Goal: a density of states near the Fermi level of 1.125 states/eV per atom ± 0.006 states/eV per atom for CoRu3 (Imm2), by varying the strain along [010] under uniaxial stress. Calculations: PBE+rVV10L, VASP 6.6.1. Runs are possible only at -3, -1.5, 0, +1.5 and +3 %.

First, at 0 %, the result is 1.065 states/eV per atom.

Too low, and one run shows no direction, so a second run follows at +3 %: 1.125 states/eV per atom. This lies within the tolerance. Done after two runs.